Which of 13 crystals of space group Pm-3m has a longitudinal speed of sound of 6.2 km/s, within 0.2 km/s? Candidates are calculated one at a time with r2SCAN in the unnamed code. Previous calculations give the volume per atom of all candidates. They are shown in the following table.

| candidate | volume per atom (Å³) |
|---|---|
| CaB6 | 10.1 |
| Ti3NbC4 | 10.4 |
| La3YN | 28.8 |
| Yb4Se3S | 23.9 |
| Ca3GeP | 30.9 |
| Ca3GeAs | 32.7 |
| Sn3PbS4 | 25.1 |
| BaB6 | 11.1 |
| Hf3InN4 | 12.0 |
| Hf4CN3 | 11.8 |
| Ti3NbN4 | 9.8 |
| Ca3SiN | 21.9 |
| Ca3GeN | 22.0 |

Earlier results are available for crystals of space group Pm-3m. They show that the longitudinal speed of sound mostly falls as the volume per atom rises, so a larger volume per atom points to a lower longitudinal speed of sound. This guides the selection.

1. The first candidate is Hf3InN4, with a longitudinal speed of sound of 5.7 km/s.
2. The value lies below the target. The next choice is CaB6, with a smaller volume per atom of 10.1 Å³. It gives 10.6 km/s.
3. A linear estimate gives a volume per atom of about 11.8 Å³. Among the remaining candidates, Hf4CN3 comes closest at 11.8 Å³. It gives 6.2 km/s.

This value is within the tolerance. The search ends with this crystal, after three runs.